How to screen sheets that contain sulfur for a target minimum direct gap

Here we look for a crystal with a minimum direct gap of 1.56 eV, within 0.04 eV, among 10 sheets that contain sulfur. One candidate at a time is calculated with r2SCAN+D3(BJ)-ATM using the unnamed code.

Here is the mean nearest-neighbour distance of every candidate, taken from earlier calculations:

```json
[
  {"candidate": "ZrHfSn2S8", "form": "2 layers", "mean nearest-neighbour distance (Å)": 2.54},
  {"candidate": "GaS", "form": "2 layers", "mean nearest-neighbour distance (Å)": 2.33},
  {"candidate": "CaBiS2F", "form": "single layer", "mean nearest-neighbour distance (Å)": 2.49},
  {"candidate": "HfTeS", "form": "single layer", "mean nearest-neighbour distance (Å)": 2.66},
  {"candidate": "MoSeS", "form": "4 layers", "mean nearest-neighbour distance (Å)": 2.44},
  {"candidate": "V2Pd3S8", "form": "2 layers", "mean nearest-neighbour distance (Å)": 2.18},
  {"candidate": "MoTeS", "form": "single layer", "mean nearest-neighbour distance (Å)": 2.52},
  {"candidate": "NbReMoS6", "form": "3 layers", "mean nearest-neighbour distance (Å)": 2.40},
  {"candidate": "Sn4Se7S", "form": "single layer", "mean nearest-neighbour distance (Å)": 2.67},
  {"candidate": "WS2", "form": "single layer", "mean nearest-neighbour distance (Å)": 2.41}
]
```

Among sheets that contain sulfur, those with a larger mean nearest-neighbour distance have mostly shown a smaller minimum direct gap in earlier results. That rule guides the choice here. Starting with WS2, the calculation yields 1.96 eV. That is too high, so next is a crystal with a larger mean nearest-neighbour distance: CaBiS2F, at 2.49 Å. It gives 1.00 eV. From the last two results, a linear estimate points to a mean nearest-neighbour distance of roughly 2.44 Å. We try MoSeS, whose mean nearest-neighbour distance of 2.44 Å is nearest, and obtain 1.60 eV. This is the crystal we were looking for, so the search is finished.